# Search for a given formation energy among crystals of space group Cmmm that contain palladium

Among 9 crystals of space group Cmmm that contain palladium, one with a formation energy of −0.6555 eV/atom, within 0.0300 eV/atom, was sought. Candidates were calculated one after another with PBE, using GPAW. The candidates are listed below with their known mean atomic mass.

```json
[
  {"candidate": "CoNiPd2", "mean atomic mass (u)": 83},
  {"candidate": "Fe4Co3Pd", "mean atomic mass (u)": 63},
  {"candidate": "Ni9PdPt2", "mean atomic mass (u)": 85},
  {"candidate": "CaZn3Pd2", "mean atomic mass (u)": 75},
  {"candidate": "Zr2ZnInPd", "mean atomic mass (u)": 94},
  {"candidate": "LuGa2Pd", "mean atomic mass (u)": 105},
  {"candidate": "Fe3Co2Pd", "mean atomic mass (u)": 65},
  {"candidate": "YGa2Pd", "mean atomic mass (u)": 84},
  {"candidate": "FeNiPdPt", "mean atomic mass (u)": 104}
]
```

The choice of candidates followed earlier results for crystals of space group Cmmm that contain palladium, in which a higher mean atomic mass mostly came with a lower formation energy.

First, FeNiPdPt was taken, giving a formation energy of −0.0648 eV/atom.

The value lay above the target, so LuGa2Pd, with a higher mean atomic mass (105 u), followed. It gave −0.6558 eV/atom.

With this result the crystal sought was found, and no further candidates were calculated.